### Finding the number of layers that gives SnSe2 (CdI2 type) a chosen ionisation energy

Here we search for the number of layers that brings the ionisation energy of SnSe2 (CdI2 type) to 5.96 eV, to within 0.01 eV. Each trial is a calculation with PBE+D3(BJ) in VASP 6.6.1. Only 1, 2, 3 and 4 layers are available as settings for the runs, and any answer must be chosen from among them.

At 2 layers, the starting point of the search, the result is 5.93 eV. This is too low, but from a single run we cannot yet tell which way to go, so we make a second run at 3 layers. It gives 5.90 eV. Moving that way took us further from the target, so we try 1 layer on the other side instead and get 5.96 eV. That result is close enough to the target, 5.96 eV, and the search ends after three runs.